## Selection by density of states near the Fermi level among crystals that contain tungsten

This section searches 8 crystals that contain tungsten for one whose density of states near the Fermi level is 0.494 states/eV per atom, within 0.008 states/eV per atom. Each candidate is calculated separately with AM05 in Elk. Before these calculations, the structures had been relaxed with r2SCAN.

The table below lists each candidate together with its mean atomic mass, which is already known.

```
candidate,mean atomic mass (u)
WP2 (C2/m),81.93
AlW (Cmmm),105.41
TiCu6W (Pmm2),76.62
TiRu5W4 (P4/mmm),128.86
WO2 (I4_1/amd),71.95
WSi2 (I4/mmm),80.00
TaRe2WP4 (Amm2),107.64
TaWMo2P4 (Amm2),85.07
```

Earlier results for crystals that contain tungsten show that a higher mean atomic mass mostly goes with a higher density of states near the Fermi level. This tendency guided the choice of candidates.

Starting with WO2, the calculated value is 0.287 states/eV per atom. The result lies below the target, so TaWMo2P4, whose mean atomic mass is higher at 85.07 u, is calculated next. It yields 0.396 states/eV per atom. To raise the result, a candidate with a higher mean atomic mass is selected: AlW (105.41 u), giving 0.456 states/eV per atom. The value falls short of the target. The next candidate therefore has a higher mean atomic mass: TaRe2WP4, at 107.64 u, which gives 0.489 states/eV per atom. Its value lies within the tolerance, and it is thus the crystal sought.